## Screening of crystals of space group R-3m for a prescribed transverse speed of sound

From 13 crystals of space group R-3m, a crystal with a transverse speed of sound of 1.696 km/s, within 0.090 km/s, is to be found. Candidates are calculated singly with MACE-MPA-0+D3(BJ) in MACE.

Each candidate is listed below together with its known mean atomic mass.

```
candidate,mean atomic mass (u)
Cs2ZnS2O6,45
Sn2TeS3,77
Zn2Al3GaO8,29
TaAgN2,79
Y3Sc4N7,39
LiInS2,46
LuAl2CNO,45
Y2AlIn2N5,50
CsLaTe2,132
Sn2SeS3,69
SrCaO2,40
NaN3,16
AlGaCu2O4,36
```

The choice is guided by a trend seen in earlier results for crystals of space group R-3m: as the mean atomic mass rises, the transverse speed of sound mostly falls.

1. LuAl2CNO is calculated first, giving 4.330 km/s.
2. Since the value is too high, TaAgN2 is calculated next for its higher mean atomic mass of 79 u. The result is 2.622 km/s.
3. The result is too high. CsLaTe2, whose mean atomic mass is higher at 132 u, follows and gives 1.726 km/s.

This crystal is therefore the one that was sought, and the search ends.